Screening crystals that contain magnesium for a chosen effective electron mass

Which of these 9 crystals that contain magnesium has an effective electron mass of 0.16 mₑ? We accept anything within 0.01 mₑ and check candidates one by one with PBEsol calculations in VASP 6.6.1. We start from what earlier calculations tell us about the band gap of each candidate:

| candidate | band gap (eV) |
|---|---|
| Mg3Sc2Al3InO12 (Cm) | 3.6 |
| Mg2Cd2SiGeO8 (Imm2) | 1.7 |
| Mg2CdHg3O6 (C2/m) | 1.4 |
| Mg3ZnO4 (Pm-3m) | 2.2 |
| MgCd3SeS3 (R3m) | 1.3 |
| Mg3SeS2 (P31m) | 3.0 |
| Mg6Cd2Hg2TeSeS8 (Pm) | 0.5 |
| Mg2Zn5O7 (Cm) | 1.2 |
| MgCO3 (R-3c) | 5.0 |

Earlier results for crystals that contain magnesium show that those with a larger band gap mostly have a larger effective electron mass, and we use this to guide the choice.

We begin with Mg3ZnO4. The calculation gives 0.27 mₑ.

The result exceeds the target. The next choice, Mg2Cd2SiGeO8, has a smaller band gap of 1.7 eV and gives 0.27 mₑ.

Too high. Mg2Zn5O7, whose band gap is 1.2 eV, is smaller in band gap and gives 0.21 mₑ.

If we draw a straight line through the last two points, the target sits near a band gap of 0.8 eV. The nearest remaining candidate is Mg6Cd2Hg2TeSeS8, at 0.5 eV, which gives 0.16 mₑ.

That matches the target of 0.16 mₑ, and we can stop after four runs.